The aim here is to find the share of N replaced by C at which the formation energy of ZrHf5N6 (C2/m) reaches -1.632 eV/atom within 0.040 eV/atom, using PBE calculations in VASP. Runs are available at 0, 33.3, 50, 83.3 and 100 % and at no other settings, which means the setting in question can only be one of these.

The search begins at 0 %, where the result is -1.760 eV/atom. The first run sat at one end of the available settings, and its value came out too low. That left settings on one side only, so the search moved to 50 %, which gave -1.438 eV/atom.

From a straight line through the last two runs, the target should be reached at about 20 %. The next run is therefore made at 33.3 %, the nearest setting available, and gives -1.548 eV/atom. The search ended without a setting inside the tolerance. Between the neighbouring settings 0 % and 33.3 %, the results bracket -1.632 eV/atom, yet both miss it by too much. The closest is 33.3 % with -1.548 eV/atom, while linear interpolation places the target near 20 %.

The following table gathers these runs, ordered as they were performed.

<table>
<tr><th>share replaced (%)</th><th>formation energy (eV/atom)</th></tr>
<tr><td>0</td><td>-1.760</td></tr>
<tr><td>50</td><td>-1.438</td></tr>
<tr><td>33.3</td><td>-1.548</td></tr>
</table>